This section identifies which of 10 crystals of two elements has an elastic constant C11 of 104 GPa, within 5 GPa. The elastic constant C11 is calculated for one candidate at a time with LDA in CP2K.

Values of mean nearest-neighbour distance for the candidates, obtained in earlier calculations, are collected in the table below.

```
candidate,mean nearest-neighbour distance (Å)
SiGe7 (P-43m),2.40
YPb3 (Cu3Au type),3.34
Cs2Te (antifluorite),3.76
ScCd (CsCl type),2.98
Ge3Pb (P3m1),2.50
MnSi2 (I4/mcm),2.37
Ag2Te (antifluorite),2.84
Ge3Sn5 (P-43m),2.64
CaTl3 (Cu3Au type),3.33
Ti3Hg (Cu3Au type),2.86
```

Among crystals of two elements, a larger mean nearest-neighbour distance has in earlier results mostly gone together with a lower elastic constant C11, and the selection follows this relation. The search begins with Ag2Te, whose elastic constant C11 comes out as 67 GPa. The value lies below the target. The search therefore moves to Ge3Sn5, with a smaller mean nearest-neighbour distance of 2.64 Å, and obtains 85 GPa. Joining the two latest results by a straight line gives a mean nearest-neighbour distance of roughly 2.43 Å for the target. Among those left, SiGe7 (2.40 Å) is nearest, and its result is 133 GPa. A linear estimate from the last two results puts the target near a mean nearest-neighbour distance of 2.54 Å. The nearest remaining candidate is Ge3Pb, at 2.50 Å, which yields 104 GPa. This crystal is therefore the one sought, and the search ends.